Target: a minimum direct gap of 6.35 eV for AsPO4 (Pnma), within 0.01 eV. Variable: biaxial strain in the (001) plane. Method: HSE06@PBE in GPAW 26.7.0. Before these calculations, all structures had been relaxed with PBE+D3(BJ). The available settings are restricted to -2.4, -1.6, -0.8 and 0 %.

A first calculation at 0 % gives 6.42 eV. Because the starting setting lies at the edge of the range and its result is too high, the remaining settings all lie on one side. Of these, -0.8 % is run next and yields 6.39 eV. Fitting a straight line to the last two results puts the target near -1.87 %. The run is made at -1.6 %, the nearest available setting, and gives 6.35 eV. The result matches 6.35 eV within the tolerance. The search ends here.

The following table records each run in the sequence in which it was performed.

| strain (%) | minimum direct gap (eV) |
|---|---|
| 0 | 6.42 |
| -0.8 | 6.39 |
| -1.6 | 6.35 |